The task is to identify, among 8 crystals that contain magnesium, one with a band gap of 0.927 eV within 0.070 eV. Calculations with vdW-DF in SIESTA are carried out for one candidate at a time. Before the present calculations, PBE+D3(BJ) had been used to relax the crystal structures. The table below gives the known mean atomic mass for every candidate.

| candidate | structure | mean atomic mass (u) |
|---|---|---|
| MgSn3O4 | Amm2 | 56 |
| MgGeO3 | P4mm | 29 |
| MgSnO3 | P4mm | 38 |
| MgSn5O6 | Cm | 59 |
| CaMg2HgO4 | R3m | 44 |
| MgZrO3 | P4mm | 33 |
| MgTiO3 | P4mm | 24 |
| MgB2I8 | P-3m1 | 96 |

The choice among the candidates draws on earlier results for crystals that contain magnesium, in which those with a higher mean atomic mass mostly have a smaller band gap.

The search started from MgSnO3, for which the calculated band gap is 1.374 eV. Because the result is too high, a candidate with a higher mean atomic mass followed, namely MgSn3O4 with 56 u. The calculated value is 1.035 eV. A straight line through the last two results places the target at a mean atomic mass of about 62 u. Of the remaining candidates, MgSn5O6 comes nearest, at 59 u, and it gave 0.897 eV. This crystal is therefore the one sought, and the search is concluded after three runs.